The task is to find the biaxial strain in its plane that brings the film height of GeSnBi4Se8 (single layer) to 10.74 Å, within 0.02 Å, using r2SCAN+D3(BJ) in VASP 6.6.1. Our options for the calculation are 0, +1, +2 and +4 %. Any answer has to be one of these.

First we try 0 %, which gives 10.88 Å.
Look at where we started: an end of the range, and the value was already too high. Only one direction is left, so we go to +1 %, which gives 10.75 Å.
Close enough to 10.74 Å, and the search ends after two runs.